This section searches 11 crystals that contain niobium for a crystal with a mean nearest-neighbour distance of 2.24 Å, to within 0.01 Å. Each candidate in turn is calculated in VASP 6.6.1 with PBE. Already available for all candidates is the mean atomic mass, listed in the following table.

```
candidate,structure,mean atomic mass (u)
Cs2TaNbO6,Pmm2,63.57
NbCu2SbO6,R-3,43.78
TaNb3N4,Cmmm,64.46
HfTa4NbC6,Cmmm,88.94
NbVMoO6,Cm,37.31
TaNbAg2O6,C2/c,58.56
Ba3CaNb2O9,P6_3/mmc,52.12
NbV3C4,P4/mmm,36.72
ZrNbN2,P-6m2,53.04
NbAlO4,Cmc2_1,30.65
TiTaNbC3,P-3m1,59.63
```

Previous results for crystals that contain niobium indicate that a higher mean atomic mass mostly comes with a larger mean nearest-neighbour distance. Candidates are chosen with this in mind.

We begin with NbAlO4, which gives 1.84 Å.

Since the value falls short of the target, the search moves to HfTa4NbC6, whose mean atomic mass of 88.94 u is higher. Its result is 2.24 Å.

With this result inside the tolerance, the search among the crystals stops here.